# Matching a target surface energy among films that contain magnesium

The aim is to find, among 12 films that contain magnesium, a crystal with a surface energy of 1.02 J/m² within 0.07 J/m². Candidates are calculated one after another with PBE in VASP.

Below, the mean nearest-neighbour distance of each candidate is given as found in earlier calculations.

\begin{tabular}{lrrr}
\hline
candidate & crystal structure & film & mean nearest-neighbour distance (Å) \\
\hline
MgSiO3(0001) & R-3 & 13.7 Å & 1.825 \\
MgZrN2(10-10) & R-3m & 5.6 Å & 2.011 \\
MgSnS2(110) & P4/mmm & 11.2 Å & 2.599 \\
Mg2TeS(010) & Cm & 4.3 Å & 2.474 \\
CaMg2Sb2(0001) & P-3m1 & 22.7 Å & 2.924 \\
MgHg2SeS2(11-20) & P3m1 & 4.3 Å & 2.422 \\
MgGeO3(001) & C2/c & 10.3 Å & 1.806 \\
MgCdO2(110) & P4/mmm & 9.2 Å & 2.195 \\
MgSnO2(100) & P4/nmm & 6.2 Å & 2.022 \\
MgZn3O4(010) & Cm & 4.9 Å & 1.920 \\
MgPb(11-20) & R-3m & 3.6 Å & 2.929 \\
MgSiN2(100) & Pna2\_1 & 13.3 Å & 1.799 \\
\hline
\end{tabular}

Earlier results indicate that, for films that contain magnesium, the surface energy is mostly lower where the mean nearest-neighbour distance is larger. The choice of candidates follows this pattern.

First in line is Mg2TeS(010), with a calculated value of 0.29 J/m². This is too low, so a crystal with a smaller mean nearest-neighbour distance is tried next: MgSnO2(100), whose mean nearest-neighbour distance is 2.022 Å. It gives 0.64 J/m². The result lies below the target. The next candidate therefore has a smaller mean nearest-neighbour distance: MgSiO3(0001), at 1.825 Å, which gives 0.98 J/m². That matches the target of 1.02 J/m², so this is the crystal that was sought.